Objective: find the strain along [110] under uniaxial stress at which the volume per atom of PtW (P4/mmm) reaches 15.49 Å³ within 0.01 Å³. Each run is an optB88-vdW calculation in CP2K. Runs are available only at the following settings: -4.5, -3, -1.5 and 0 %.

Starting at 0 %, the result is 15.61 Å³.

The current result is too high. It is known that stretching a crystal usually gives it more volume. Accordingly, −3 % is chosen next. Result: 15.52 Å³.

Assuming a linear dependence between the last two runs gives −4.0 %. The closest setting available, −4.5 %, yields 15.49 Å³.

The search is terminated: the tolerance is satisfied after three runs.